Calculations with LDA in GPAW are carried out at several settings of pressure in order to determine where the volume per atom of KNa2CuO2 (I4mm) reaches 13.021 Å³, within 0.100 Å³. Runs can be carried out at 0, 4, 8 and 12 GPa only.

The search begins at 0 GPa, where the result is 15.875 Å³. The present value is too high. As pressure lowers the volume per atom, the appropriate next setting is 8 GPa. The calculation at this setting gives 13.588 Å³. Moving in the same direction as before, the next run is made at 12 GPa. It gives 13.030 Å³. This is sufficiently close to 13.021 Å³, and the search concludes at this point.